Screening crystals of space group Cm by effective electron mass

The runs below search 8 crystals of space group Cm for one with an effective electron mass of 0.22 mₑ, within 0.02 mₑ. Candidates are taken in turn, and each is calculated with optPBE-vdW in VASP.

For each candidate, the band gap is already available from earlier calculations and is collected in the table that follows.

| candidate | band gap (eV) |
|---|---|
| Mg3Be2CdTe6 | 2.041 |
| Ga3InTe2S4 | 1.756 |
| Si2TeS3 | 1.786 |
| Al3SbAsP | 1.060 |
| B3SbAsP | 0.773 |
| Mg4BeCdTe6 | 2.078 |
| Si2Te3S | 0.629 |
| GaIn3Te2S4 | 1.488 |

Since earlier results for crystals of space group Cm show that those with a larger band gap mostly have a smaller effective electron mass, the band gap served as a guide in choosing the next candidate.

For Si2Te3S, the first crystal tried, the result is 0.57 mₑ. To bring the value down, the search turns to Al3SbAsP, which has a larger band gap of 1.060 eV. Its result is 0.35 mₑ. According to a linear estimate based on the last two results, a band gap of about 1.315 eV should meet the target. Of the remaining candidates, GaIn3Te2S4 lies closest at 1.488 eV, and the calculation returns 0.22 mₑ. That result matches the target of 0.22 mₑ, so this crystal is the one that was sought.